The aim is to find, by calculation with PBE in Quantum ESPRESSO 7.5, the pressure for which the volume per atom of Si2GeSnO8 (Pm) equals 9.428 Å³ within 0.010 Å³. Calculations are available at 0, 2.5, 5 and 7.5 GPa and at no other settings.

We begin at 5 GPa, where the calculation yields 9.334 Å³. It is known that pressure lowers the volume per atom. Given a value that is too low, the search turns to 2.5 GPa, where the result is 9.432 Å³. Here the result agrees with the target of 9.428 Å³ to within the tolerance, and the search closes after two runs. Exactly 9.428 Å³ would, by interpolation, correspond to roughly 2.60 GPa.